To identify which of 8 crystals of space group R3 that contain oxygen has a band gap of 4.087 eV within 0.200 eV, we calculate the candidates one at a time with r2SCAN in the unnamed plane-wave code. The structures come from a prior relaxation with PBE. For every candidate, the mean atomic mass is already known and appears in the following table.

| candidate | mean atomic mass (u) |
|---|---|
| TiRu2BiO6 | 55 |
| Ti3InO6 | 35 |
| Ga3InO6 | 42 |
| LaSc2GaO6 | 39 |
| MnBiO3 | 62 |
| Li7TaO6 | 23 |
| AlGa3O6 | 33 |
| YGa3O6 | 39 |

Earlier results for crystals of space group R3 that contain oxygen show that those with a higher mean atomic mass mostly have a smaller band gap, and this trend guides the choice among the candidates.

1. We start with YGa3O6, whose band gap comes out at 3.298 eV.
2. The value falls short of the target, and we choose AlGa3O6, whose mean atomic mass is lower at 33 u. It gives 3.741 eV.
3. The straight line through the last two results meets the target at a mean atomic mass of about 28 u, so Li7TaO6, with 23 u, comes next. It gives 4.896 eV.

Search terminated without result. From the results so far and the search rule, the sought crystal should have a mean atomic mass between 23 u and 33 u. None of the untried candidates falls in this interval. Closest value obtained: 3.741 eV, for AlGa3O6.